# Setting the in-plane stress of ZnGa2S4 (I-4) by biaxial strain in the (001) plane

At what biaxial strain in the (001) plane does the in-plane stress of ZnGa2S4 (I-4) reach 1.24 GPa, within 0.10 GPa? We answer this with PBEsol calculations in GPAW. Calculations can only be run at the following settings: -2, -1, +1 and +2 %.

The run at -1 % comes out at -0.72 GPa.

So far the result is too low, and more stretching needs more tensile stress. That points to +2 %, which gives 1.26 GPa. Close enough to 1.24 GPa, so the search is complete.